# Density of Zr2HfTiO8 (Pm) as a function of biaxial strain in the (001) plane

Calculations with PBEsol in VASP 6.6.1 are used to find a suitable biaxial strain in the (001) plane for Zr2HfTiO8 (Pm). The target is a density of 6.874 g/cm³. The tolerance is 0.020 g/cm³. Calculations are restricted to the settings -2.4, -1.2, 0, +1.2 and +2.4 %.

The starting setting is 0 %. The calculated value there is 6.679 g/cm³.

The current value is too low. It is known that stretching a crystal usually lowers its density. The search therefore moves to -1.2 %, which gives 6.771 g/cm³.

The last two results define a straight line. This line meets the target at about -2.5 %. The next run uses the nearest setting, -2.4 %, and gives 6.866 g/cm³.

The result is close enough to the target. The search finishes after three runs.